## Finding the biaxial strain in the (001) plane at which Cr4AlCuS8 (F-43m) reaches a chosen strain normal to the plane

The question is at which biaxial strain in the (001) plane the strain normal to the plane of Cr4AlCuS8 (F-43m) reaches 1.8 %, to within 0.2 %. We answer it by calculation with CHGNet 0.3.0 in the chgnet package. We should keep in mind that runs can only be made at the following settings: -1.5, -0.75, +0.75 and +1.5 %.

A first run at +1.5 % yields -2.0 %. The value so far is too low. Since a crystal that is stretched in a plane usually gets thinner across it, the next setting should lie on the side this indicates, and so we take +0.75 %, which gives -1.0 %. Treating the last two runs as lying on a straight line, the target falls at about -1.35 %. At -1.5 %, the nearest available setting, we find 1.9 %. That lies within the tolerance of the target, so the search ends here.

The table below lists every run described above, in the order in which they were made.

```
strain (%),normal strain (%)
1.5,-2.0
0.75,-1.0
-1.5,1.9
```